For MnCdCl4 (single layer), the question is which biaxial strain in its plane brings the ionisation energy to 6.79 eV, within 0.01 eV. This is answered by calculations with PW91 in SIESTA 5.4.2. Runs are limited to 0, +1.2, +2.4 and +3.6 %, and no intermediate settings are available.

A first calculation is made at +3.6 % and gives 6.88 eV.

A value that is too high at the outermost setting leaves only one direction for the search. The next run therefore used +1.2 %, and the value obtained was 6.80 eV. This lies within the tolerance, and the search is complete after two runs in total.